## Identifying a crystal with a given band gap among films that contain gallium

Objective: one of 11 films that contain gallium with a band gap of 0.584 eV, to within 0.040 eV. Method: PBE in GPAW, one candidate per run.

Earlier calculations give the mean nearest-neighbour distance of each candidate:

| candidate | crystal structure | film | mean nearest-neighbour distance (Å) |
|---|---|---|---|
| VGaC2(10-10) | P6_3mc | 5.7 Å | 1.8989 |
| LiGaSe2(11-20) | R3m | 10.1 Å | 2.3911 |
| AlGaInAs3(010) | Imm2 | 10.4 Å | 2.5131 |
| TaNbGa6(010) | C2/m | 7.7 Å | 2.6484 |
| AlGa3Bi2As2(010) | Cm | 8.6 Å | 2.5588 |
| CaGa2GeTe(11-20) | P6_3mc | 8.5 Å | 2.6888 |
| Ga2Au(111) | antifluorite | 14.3 Å | 2.6780 |
| CaGa2C2(110) | P2/m | 7.7 Å | 2.0742 |
| Zr3Ga2(100) | P4/mbm | 11.0 Å | 2.7447 |
| LiHfGa(11-20) | P-6m2 | 4.4 Å | 2.9146 |
| AlGaS3(001) | C2/m | 13.8 Å | 2.2981 |

Candidates are ordered using a trend found earlier for films that contain gallium, in which a larger mean nearest-neighbour distance mostly goes with a smaller band gap. For CaGa2C2(110), the first candidate, the calculated band gap is 0.000 eV. The last value lies below the target. Moving to a smaller mean nearest-neighbour distance, VGaC2(10-10) (1.8989 Å) is calculated, and 0.599 eV is obtained. This crystal meets the criterion. The search ends after two runs.